At which share of Pd replaced by Ni does the lattice parameter c of FePd (R-3m) reach 12.87 Å, within 0.01 Å? I answer this with EAM calculations in LAMMPS. Runs are available at 0, 6.25, 12.5 and 25 % and at no other settings.

My first run is at 0 %. It gives 12.93 Å.

My first run used the setting at one end of the range, and its result came out too high. That leaves only settings on one side, so I ran 6.25 % next, which gives 12.90 Å.

Fitting a straight line to the last two runs, I expect the target near 12.5 %. The run at 12.5 %, the nearest option, gives 12.87 Å.

That meets the target: at 12.5 %, the value is 12.87 Å, after three runs.